Finding the biaxial strain in the (001) plane that gives MnGaCu2Se4 (I-4) a chosen strain normal to the plane

Calculations with PBE in VASP 6.6.1 are used to find the biaxial strain in the (001) plane at which the strain normal to the plane of MnGaCu2Se4 (I-4) comes to 1.06 %, within 0.20 %. The choice is limited to -1.6, -0.8, +0.8 and +1.6 %, since these are the only settings at which runs can be made.

The first run, at +0.8 %, gives -1.06 %. Here the value is too low, and a crystal that is stretched in a plane usually gets thinner across it. This points to -0.8 % as the next setting, which yields 1.04 %. Since this falls within the tolerance, the search is complete after two runs.